### Screening crystals of four elements for a target formation energy

Which of 11 crystals of four elements has a formation energy of -1.16 eV/atom, to within 0.09 eV/atom? Each candidate is calculated in turn with MS1 in VASP. For reference, the table below lists the mean nearest-neighbour distance of every candidate from previous calculations.

\begin{tabular}{lrr}
\hline
candidate & structure & mean nearest-neighbour distance (Å) \\
\hline
Be2SiSnSb4 & I-4 & 2.52 \\
In6SbAs3P2 & P3m1 & 2.63 \\
Zr2HfGeS8 & C222 & 2.45 \\
BaSrZn2O4 & Amm2 & 2.16 \\
Sc3GaInN5 & R3m & 2.24 \\
BaSrSb2O6 & Cm & 2.16 \\
Cd2SnPbP4 & I-4 & 2.56 \\
YSc3InN5 & R3m & 2.30 \\
BaSrBi2O6 & Cm & 2.25 \\
Sc3AlInN5 & R3m & 2.22 \\
Li2CdSiTe4 & I-42m & 2.62 \\
\hline
\end{tabular}

Earlier results for crystals of four elements show that those with a larger mean nearest-neighbour distance mostly have a higher formation energy, which guides the choice of candidate.

First, Li2CdSiTe4 is calculated: -0.56 eV/atom. Too high, so Zr2HfGeS8 is chosen next for its smaller mean nearest-neighbour distance of 2.45 Å. Its result is -1.12 eV/atom. This is the crystal being sought, so the search ends here.